### Selecting by density among crystals of space group F-43m

The task is to identify, from 14 crystals of space group F-43m, a crystal whose density equals 6.835 g/cm³ within 0.400 g/cm³. I proceed candidate by candidate, calculating the density with r2SCAN in VASP 6.6.1.

For each candidate the mean atomic mass is already known. It is listed in the following table.

| candidate | mean atomic mass (u) |
|---|---|
| Li2AgBi | 82.7 |
| BaSrZrHfO6 | 59.1 |
| BaNaLaTeO6 | 52.3 |
| HfInIrRu | 146.7 |
| TaAlCuPt | 116.6 |
| NaNbSnBiO6 | 54.0 |
| CuAgAuSn | 121.8 |
| TiAlCuPt | 83.4 |
| CaCr4CoO8 | 31.1 |
| BeSO4 | 17.5 |
| Fe2PtSn | 106.4 |
| TaAlCuAg | 94.8 |
| MgSc2N2F2 | 25.7 |
| Li2AlPd | 36.8 |

For crystals of space group F-43m, previous results indicate that the density is mostly higher when the mean atomic mass is higher. This tells me which candidate to take next.

A first calculation, for TaAlCuAg, gives 10.183 g/cm³. As the value is too high, I went on to BaSrZrHfO6, whose mean atomic mass of 59.1 u is lower. The calculation gives 6.825 g/cm³. This crystal is the one sought, and two runs were enough to find it.